### Finding the biaxial strain in the (001) plane at which Mo (bcc) reaches a set density

For Mo (bcc) I look for the biaxial strain in the (001) plane that brings the density to 10.625 g/cm³, give or take 0.020 g/cm³, using PBEsol in the unnamed code. Runs are possible at -1.6, -0.8, 0, +0.8 and +1.6 % only, so I have to work with those points.

First run at 0 %: 10.399 g/cm³.

The last result is too low, and stretching a crystal usually lowers its density. I therefore chose -1.6 % as the next setting. Result: 10.622 g/cm³. This is close enough to 10.625 g/cm³, and the search ends.